The target is a density of 4.456 g/cm³, within 0.300 g/cm³. The candidates are 15 crystals of three elements. One candidate at a time is calculated with PBE in VASP 6.6.1. For each candidate, the mean atomic mass is known in advance:

```json
[
  {"candidate": "B4PN3", "structure": "P-43m", "mean atomic mass (u)": 15},
  {"candidate": "TaWO4", "structure": "Cmmm", "mean atomic mass (u)": 71},
  {"candidate": "W2SO9", "structure": "P4/mmm", "mean atomic mass (u)": 45},
  {"candidate": "GaInSe3", "structure": "R-3c", "mean atomic mass (u)": 84},
  {"candidate": "KCoO2", "structure": "I-42d", "mean atomic mass (u)": 33},
  {"candidate": "BaPbF4", "structure": "R-3m", "mean atomic mass (u)": 70},
  {"candidate": "ScVGe2", "structure": "Pmn2_1", "mean atomic mass (u)": 60},
  {"candidate": "Hf6TaC7", "structure": "C2/m", "mean atomic mass (u)": 95},
  {"candidate": "LuScO3", "structure": "R32", "mean atomic mass (u)": 54},
  {"candidate": "Sc3InN4", "structure": "R-3m", "mean atomic mass (u)": 38},
  {"candidate": "Rh6GePb", "structure": "P-6m2", "mean atomic mass (u)": 112},
  {"candidate": "TaNb2N3", "structure": "Pmn2_1", "mean atomic mass (u)": 68},
  {"candidate": "Zn2PbN2", "structure": "P-3m1", "mean atomic mass (u)": 73},
  {"candidate": "RuPbO3", "structure": "Imma", "mean atomic mass (u)": 71},
  {"candidate": "NbInS4", "structure": "Cmmm", "mean atomic mass (u)": 56}
]
```

Among crystals of three elements, a higher mean atomic mass mostly goes with a higher density. This rule comes from earlier results. It is used to pick the next candidate.

The search starts with Rh6GePb. The result is 12.177 g/cm³. The target is lower. Hence LuScO3 is tried, whose mean atomic mass is lower at 54 u. Its value is 6.849 g/cm³. The last two results, joined by a straight line, suggest a mean atomic mass of about 28 u. Among those left, KCoO2 (33 u) is closest, and it gives 3.572 g/cm³. The linear estimate from the last two results is a mean atomic mass of roughly 39 u. Sc3InN4, with 38 u, is the closest of those left, and its result is 5.328 g/cm³. The search ends without a match. The results so far and the rule that guided the search place the wanted mean atomic mass between 33 u and 38 u. No untried candidate has a mean atomic mass in that range. The closest result was that of Sc3InN4, at 5.328 g/cm³.